Which of 8 crystals of three elements has a density of 7.274 g/cm³, to within 0.300 g/cm³? Candidates are calculated one after another with PET-OMat-S in UPET 0.3.1.

The table below gives the known mean atomic mass for every candidate.

| candidate | structure | mean atomic mass (u) |
|---|---|---|
| LiMoC2 | R-3m | 31.7 |
| Cd2WC2 | Imm2 | 86.5 |
| TaVTe8 | P422 | 125.3 |
| HfTa2C3 | Cmcm | 96.1 |
| Ga2InSb3 | Imm2 | 103.3 |
| TaRuN2 | P6_3/mmc | 77.5 |
| Sc5VN6 | P-3m1 | 30.0 |
| NaRhO2 | R-3m | 39.5 |

Earlier results for crystals of three elements show that those with a higher mean atomic mass mostly have a higher density. This trend guides the choice of the next candidate.

The first candidate is Ga2InSb3, whose density comes out as 5.348 g/cm³. With the value too low, TaVTe8 is chosen next for its higher mean atomic mass of 125.3 u. The calculation returns 7.079 g/cm³. This lies within the tolerance around the target of 7.274 g/cm³, so this crystal is the one sought. The search required two runs.